Using VASP at the PBE level, we searched for the biaxial strain in the (11-20) plane giving RbYS2 (R-3m) a strain normal to the plane of −0.59 %, within 0.10 %. We can carry out calculations at -2, -1, +1 and +2 %, and at no other settings.

At −1 % the result is 0.57 %.

At this stage the value is too high. Given that a crystal that is stretched in a plane usually gets thinner across it, the next setting is +1 %, at −0.52 %. That meets the tolerance, and the search finishes after two runs.